Search among 11 crystals that contain potassium for a minimum direct gap of 0.919 eV, within 0.100 eV. Method: LDA in GPAW, one candidate per run. Structures: relaxed with r2SCAN prior to these calculations. For each candidate the mean atomic mass is known in advance:

| candidate | mean atomic mass (u) |
|---|---|
| KBaHfNbO6 (F-43m) | 54.38 |
| KSnAs (P6_3mc) | 77.58 |
| Rb2KAsF6 (Fm-3m) | 39.89 |
| KCaCO3F (P-6m2) | 22.60 |
| K5NaSe3 (P-62m) | 50.60 |
| KSn2I5 (I4/mcm) | 113.88 |
| KCdHCO3 (P-6m2) | 30.36 |
| K5AgSe3 (P-62m) | 60.03 |
| KAuC2N2 (R-3) | 48.02 |
| K2TaNbO6 (Pmm2) | 44.80 |
| KYBr2Cl2 (R3m) | 59.79 |

Among crystals that contain potassium, a higher mean atomic mass mostly goes with a smaller minimum direct gap, according to earlier results. The search uses this. The search begins with KAuC2N2, which gives 2.418 eV. A candidate with a higher mean atomic mass should bring the value down. The next one is K5AgSe3, whose mean atomic mass is 60.03 u, and it gives 0.946 eV. This crystal is the one sought. Search complete.